# Matching a wanted minimum direct gap among crystals of space group P-6m2

Which of 12 crystals of space group P-6m2 has a minimum direct gap of 1.555 eV, within 0.070 eV? I calculated the minimum direct gap with r2SCAN+rVV10 in the unnamed plane-wave code, one candidate at a time. Here is the volume per atom of each candidate, as found in earlier calculations.

<table>
<tr><th>candidate</th><th>volume per atom (Å³)</th></tr>
<tr><td>ZnSnTe2</td><td>37.36</td></tr>
<tr><td>La2BeSb2Te</td><td>38.35</td></tr>
<tr><td>MoSe2</td><td>21.30</td></tr>
<tr><td>Sc5AlN6</td><td>12.78</td></tr>
<tr><td>GaBP2</td><td>20.54</td></tr>
<tr><td>YPbAsI2</td><td>45.02</td></tr>
<tr><td>MoTeSe</td><td>23.02</td></tr>
<tr><td>GaSe</td><td>24.53</td></tr>
<tr><td>RbPb2AsBr2</td><td>32.89</td></tr>
<tr><td>Lu2Cl3F3</td><td>16.11</td></tr>
<tr><td>ZnSnS2</td><td>27.24</td></tr>
<tr><td>ScAlN2</td><td>11.64</td></tr>
</table>

Earlier results offer a useful hint for crystals of space group P-6m2. Those with a larger volume per atom mostly have a smaller minimum direct gap, so I chose with that in mind. The first candidate is La2BeSb2Te, and its minimum direct gap comes out as 1.135 eV. That is too low, so next comes a crystal with a smaller volume per atom: RbPb2AsBr2, with 32.89 Å³. It gives 0.425 eV. That step with RbPb2AsBr2 took me further from the target, which shows that the volume per atom is not everything. The search goes on. Since the value is too low, I chose MoTeSe, with a volume per atom of 23.02 Å³, which is smaller. The result is 0.539 eV. The value is too low, so the next candidate has a smaller volume per atom: Sc5AlN6, at 12.78 Å³, giving 1.846 eV. The linear estimate from the last two results is a volume per atom of about 15.06 Å³. Lu2Cl3F3, with 16.11 Å³, is nearest among those left and gives 4.976 eV. Against the rule of thumb, the result for Lu2Cl3F3 drifted away from the target. The volume per atom alone does not decide, and I went on. Since the value is too high, I chose MoSe2, with a volume per atom of 21.30 Å³, which is larger. The result is 1.510 eV. That value is what I was looking for, so the search ends with this crystal.